GeTe (R3m): finding the biaxial strain in the (10-10) plane that gives a wanted mean nearest-neighbour distance

We looked for the biaxial strain in the (10-10) plane at which the mean nearest-neighbour distance of GeTe (R3m) comes to 2.8051 Å, allowing a tolerance of 0.0020 Å. Each run used r2SCAN in VASP 6.6.1. Calculations are available only at the following settings: -2.4, -1.6, -0.8 and 0 %.

At 0 %, the starting point, the result is 2.8158 Å. The value so far is too high. Since stretching a crystal usually moves its atoms apart, the next setting to try is -1.6 %, which gives 2.7965 Å. From the last two runs, a linear estimate places the target at about -0.89 %. At -0.8 %, the closest available setting, the result is 2.8062 Å. That meets the target within the tolerance, which ends the search after three runs.